The maximum zone-centre phonon frequency without LO shift of RuCl2O (single layer) is to be brought to 707.2 cm⁻¹, within 10.0 cm⁻¹, by a suitable choice of biaxial strain in its plane. The calculations use PBE in SIESTA. Only the settings -1, 0, +1 and +2 % are available for runs.

At -1 %, the first run yields 862.2 cm⁻¹. The search began at the edge of the available settings, where the result came out too high. This leaves one direction open, and the run with +1 % gives 739.1 cm⁻¹. Moving on in the same direction, the next run at +2 % gives 677.3 cm⁻¹. The target of 707.2 cm⁻¹ falls between the results for +1 % and +2 %, which are adjacent settings, and neither result is close enough. Of the two, +2 % comes nearest with 677.3 cm⁻¹. Interpolating linearly, the target would be met at roughly +1.5 %.